The task: find one of 11 crystals that contain bromine whose formation energy is -2.2243 eV/atom, within 0.0700 eV/atom. We calculate candidates one by one with PBE in SIESTA. For each candidate, earlier calculations provide the volume per atom. We list these values below.

| candidate | volume per atom (Å³) |
|---|---|
| Sr2BBrN2 (R-3m) | 22.2 |
| Mn2PBr (R3m) | 25.1 |
| CsPbBr3 (cubic perovskite) | 43.2 |
| CdSbS2Br (C2/m) | 25.3 |
| Tl3Br2Cl (P-6m2) | 37.7 |
| Li3AuBr4 (I4/mmm) | 22.9 |
| K2BrCl (P4/mmm) | 30.3 |
| Cs4BaBr6 (R-3c) | 47.3 |
| K2GeBr6 (P4/mnc) | 31.3 |
| Cs4I3Br (Im-3m) | 45.9 |
| Cd2SbBr (R-3m) | 28.1 |

The choice follows a trend from earlier results for crystals that contain bromine: a larger volume per atom mostly comes with a lower formation energy. Candidate one is Sr2BBrN2. The calculation gives -1.6221 eV/atom. The result lies above the target. The next candidate needs a larger volume per atom. We take K2BrCl (30.3 Å³) and get -2.0178 eV/atom. We need a lower value, so we move to a larger volume per atom. K2GeBr6 has 31.3 Å³ and gives -1.4138 eV/atom. K2GeBr6 breaks the rule of thumb. Its result moves away from the target. The volume per atom alone does not decide. We continue. We need a lower value, so we move to a larger volume per atom. CsPbBr3 has 43.2 Å³ and gives -1.5439 eV/atom. Above the target. Next comes Cs4BaBr6, with a larger volume per atom of 47.3 Å³. It gives -2.2027 eV/atom. This is within the tolerance of the target, and the search stops after five runs.